Which of 14 crystals of space group I4_1/amd reaches a mean nearest-neighbour distance of 2.708 Å, within 0.040 Å? We compute candidates one by one using PBEsol in GPAW 26.7.0. Known beforehand for all candidates, the mean atomic mass is:

```
candidate,mean atomic mass (u)
HfSiO4,45
ZrHfC2,73
SiO2,20
CuCl,49
HfTiS4,59
MgZnO2,30
LiAu,102
NbO2,42
SnSiO4,35
WMoSi4,65
TiNbN2,42
CaGa2,60
WMo,140
BiO2,80
```

Within crystals of space group I4_1/amd, earlier results show that a higher mean atomic mass mostly means a larger mean nearest-neighbour distance. The search relies on this rule for these crystals only. The calculation for BiO2, our first pick, gives 2.217 Å. That is too low, so we move to a crystal with a higher mean atomic mass: WMo, at 140 u. It gives 2.721 Å. This crystal is the one the search looks for, so it stops here.